Finding the strain along [010] under uniaxial stress that gives WP2 (C2/m) the volume per atom we want

Which strain along [010] under uniaxial stress gives WP2 (C2/m) a volume per atom of 14.320 Å³, to within 0.010 Å³? We find out by calculating with PBEsol in GPAW. The settings we can actually compute are -1.6, -0.8, 0, +0.8 and +1.6 %, and that is the full list.

We begin with 0 %, which gives 14.462 Å³. Right now we are too high. Here the physics helps: stretching a crystal usually gives it more volume. That points us to −1.6 %, which gives 14.319 Å³.

We now hit 14.320 Å³ within the tolerance, which finishes the search after two runs. We can interpolate between the runs to find where exactly 14.320 Å³ falls: at about −1.589 %.